### Effective electron mass of Y3AlO6 (R3) as a function of share of Y replaced by In

The question here is at which share of Y replaced by In the effective electron mass of Y3AlO6 (R3) reaches 0.44 mₑ, within 0.02 mₑ. We answer it with calculations using r2SCAN in VASP 6.6.1. Results can be looked up for the settings 0, 33.3, 66.7 and 100 %, but not for any intermediate setting.

We start at 100 %, which gives 0.24 mₑ. The first run was made at an extreme setting, and the result was below the target. Only one side of the range is left to try. With 33.3 % the value is 0.45 mₑ. The result lies within the tolerance, and no further runs are needed.